### The mean nearest-neighbour distance of Ta2SiGe (Pmm2) as a function of strain along [010] under uniaxial stress

Our task is to find the strain along [010] under uniaxial stress that brings the mean nearest-neighbour distance of Ta2SiGe (Pmm2) to 2.684 Å, within 0.001 Å. Each trial is a calculation with PBEsol, run in the unnamed code. The choice is restricted. Runs are possible at 0, +0.5, +1 and +1.5 %, and not at values in between.

Our first run is at +1 %. It yields 2.679 Å. Here the result is too low. Since stretching a crystal usually moves its atoms apart, we can tell where to look rather than guess. The next run uses +1.5 %, and it yields 2.684 Å. That is close enough to 2.684 Å, and we can stop here.